# Which of the crystals of space group Cm comes closest to a target mean nearest-neighbour distance

Among 12 crystals of space group Cm, which one reaches a mean nearest-neighbour distance of 2.8888 Å, within 0.0300 Å? Candidates are calculated one by one with PET-OMat-S in UPET 0.3.1.

Below is the mean atomic mass of each candidate, which is known in advance.

```
candidate     mean atomic mass (u)
In3SbTe5Se                   118.3
Y2In3BP6                      59.9
PtTeS                        118.2
Ga5InAs2P4                    61.4
Si2GeSn5                      90.3
Al2Ga3Sb3AsP                  73.4
Y3Al5N8                       32.1
In4SbAsP2                     89.7
Si7Ge2SnC2                    40.4
Ga5InAs5P                     72.4
MgZn2Cd2CoO6                  44.6
YScGaN3                       40.9
```

Going by earlier results for crystals of space group Cm, those with a higher mean atomic mass mostly have a larger mean nearest-neighbour distance. This guides which one to try.

A first run on Ga5InAs5P yields 2.4706 Å. Too low. Moving to a higher mean atomic mass, the next candidate is PtTeS at 118.2 u, giving 2.5212 Å. To bring the value up, In3SbTe5Se is next, as its mean atomic mass is higher (118.3 u). The result is 2.8897 Å. It falls within the tolerance, so the crystal has been found.